### Screening of crystals that contain lanthanum for a given density of states near the Fermi level

This section searches 12 crystals that contain lanthanum for a density of states near the Fermi level of 0.294 states/eV per atom ± 0.020 states/eV per atom. Calculations use AM05 in VASP, one candidate at a time. Before the property calculations, each structure was relaxed with PBE. Mean atomic mass of the candidates, known in advance:

| candidate | mean atomic mass (u) |
|---|---|
| LaInBi (I4_1md) | 154.2 |
| BaLaSn2O6 (R32) | 61.0 |
| La2GaNiSb4 (P-4m2) | 111.7 |
| LaAu2Si2 (I4/mmm) | 117.8 |
| La2ZnNiSb4 (P-4m2) | 111.1 |
| LiLa2NiSb4 (P-4m2) | 103.8 |
| LaInPb (I4_1md) | 153.6 |
| La2MoSbSe2 (P-4m2) | 108.9 |
| LaSn2PbO6 (R32) | 68.0 |
| LaMnTlMoO6 (F-43m) | 59.0 |
| La2TiFeO6 (P4/mmm) | 47.8 |
| CaLaSn2O6 (R32) | 51.2 |

Trend used for selection, valid for crystals that contain lanthanum: a higher mean atomic mass usually goes with a higher density of states near the Fermi level, according to earlier results.

1. The search starts with La2MoSbSe2, which gives 0.869 states/eV per atom.
2. Above target. A candidate with a lower mean atomic mass is taken: La2TiFeO6, mean atomic mass = 47.8 u, giving 0.287 states/eV per atom.

This crystal fits the search, which ends after two runs.